At which strain along [001] under uniaxial stress does the band gap of SiC (zinc blende) come to 1.37 eV, within 0.01 eV? The search answers this with PBE calculations in VASP. Calculations are available only at -1.5, -1, -0.5 and 0 %.

The starting point is -1 %. There the value is 1.24 eV. This is below the target. A second point is needed to see the trend. At -0.5 % the value is 1.30 eV. The last two runs define a straight line. It meets the target at about +0.08 %. The next run is at 0 %, the nearest available setting, and gives 1.37 eV. This is within the tolerance. The search ends here.